I looked for the share of In replaced by Al at which In2O3 (R-3c) has a formation energy of -2.9063 eV/atom, allowing 0.0700 eV/atom either way, and used PBE in GPAW 26.7.0 for every run. The available settings are 0, 25, 50, 75 and 100 %. No runs are possible between or beyond these values.

My first run was at 0 %. It gave -1.5372 eV/atom. Starting from the extreme setting gave a result above the target, so there was only one direction left to go. I moved to 25 %, and the result was -1.8493 eV/atom. Closer, but not yet there. Going further, to 50 %, gave -2.1940 eV/atom. That moved toward the target without reaching it. I continued to 75 % and got -2.5457 eV/atom. Since the last step helped but fell short, I moved on to 100 %, which gave -2.9504 eV/atom. Since this lies within the tolerance, no further runs were needed. The search took five runs in total. Exactly -2.9063 eV/atom would be reached at about 97.3 %, by interpolation between the runs.